# Setting the density of Li2Pd7Pt7 (Cm) by varying the biaxial strain in the (010) plane

Using PBE in VASP, we search for the biaxial strain in the (010) plane at which the density of Li2Pd7Pt7 (Cm) equals 14.85 g/cm³, give or take 0.03 g/cm³. Calculations are available only at -1.6, -0.8, 0, +0.8 and +1.6 %, so the answer has to be one of these settings.

Starting at 0 %, we find 14.71 g/cm³. The value so far is too low. Since stretching a crystal usually lowers its density, the next setting to try is -0.8 %, which gives 14.84 g/cm³. With 14.84 g/cm³ at -0.8 %, the target of 14.85 g/cm³ is met, after two runs.